To find which of 12 crystals of four elements has a formation energy of -1.027 eV/atom within 0.030 eV/atom, candidates are calculated one at a time with PBE+D3(BJ) in VASP.

The mean atomic mass of each candidate is already known and is listed below:

| candidate | mean atomic mass (u) |
|---|---|
| Ta3ReTe4S4 (Pm) | 113.97 |
| ZnCdHg2I8 (I-42m) | 132.85 |
| Ta2CuP3F3 (Cm) | 63.93 |
| Zr2Sn2Se7S (Cm) | 83.73 |
| TaWMo2Te8 (Pm) | 131.46 |
| CoAg2GeO4 (P-3m1) | 51.41 |
| WMoTeS3 (P-6m2) | 83.93 |
| TiWTe2Se2 (P3m1) | 107.47 |
| YTaTe2Se2 (P-6m2) | 113.83 |
| GaAgSb2Se5 (P3m1) | 90.66 |
| LiScH2F2 (R3m) | 15.32 |
| NbMnW2S8 (P3m1) | 64.33 |

The choice is guided by a trend seen in earlier results for crystals of four elements: those with a higher mean atomic mass mostly show a higher formation energy.

1. The first candidate is YTaTe2Se2, with a formation energy of -0.721 eV/atom.
2. Too high, so WMoTeS3 is tried next, with a lower mean atomic mass of 83.93 u. Its result is -0.737 eV/atom.
3. Since the value is too high, the search turns to a lower mean atomic mass, choosing Ta2CuP3F3 (63.93 u). It gives -1.029 eV/atom.

The search ends with Ta2CuP3F3, whose value of -1.029 eV/atom is close enough to -1.027 eV/atom, after three runs.